Looking among sheets that contain tin for a given electron affinity

The question is which of 8 sheets that contain tin has an electron affinity of 4.44 eV, within 0.05 eV. We calculate the electron affinity one candidate at a time, with LDA in PySCF. Before these calculations, the structures had been relaxed with a different method, rev-vdW-DF2.

The table below gives the band gap of the candidates, as found in earlier calculations.

```
candidate           form  band gap (eV)
GeSnSeS         2 layers            0.8
PtSn3Se8        2 layers            0.8
GeSnO2      single layer            1.6
Sn2AsBr         2 layers            0.4
SnSe        single layer            0.9
GeSnTe2     single layer            0.7
GeSnSb4Te8  single layer            0.5
PbSnS2          2 layers            1.1
```

In earlier results for sheets that contain tin, the band gap and the electron affinity mostly move in opposite directions: a larger band gap tends to come with a smaller electron affinity. This informs which candidate we take.

For GeSnTe2, the first candidate, the electron affinity is 4.02 eV. Since the value is too low, we pick a candidate with a smaller band gap. That is GeSnSb4Te8, at 0.5 eV, which yields 4.43 eV. This is the crystal we were looking for, and the search ends here.